The aim was to find the pressure that brings the lattice parameter c of CoNiB (Fmmm) to 6.8455 Å, within a tolerance of 0.0060 Å, on the basis of MACE-MPA-0 calculations carried out in MACE. Runs can be carried out only at 0, 4, 8 and 16 GPa, with no intermediate settings.

We began at 0 GPa, which yields 6.9654 Å. With the current value too high, the choice of the next setting follows from the fact that pressure usually shortens the lattice parameters. Accordingly, 4 GPa is calculated next and yields 6.9322 Å. From a straight line through the last two points, the target should lie at roughly 14.4 GPa. The run at 16 GPa, the nearest setting available, yields 6.8457 Å. Since this is within the tolerance, the search is complete after three runs.

The following table gathers the complete set of runs from the preceding discussion, ordered as they were made.

| pressure (GPa) | c (Å) |
|---|---|
| 0 | 6.9654 |
| 4 | 6.9322 |
| 16 | 6.8457 |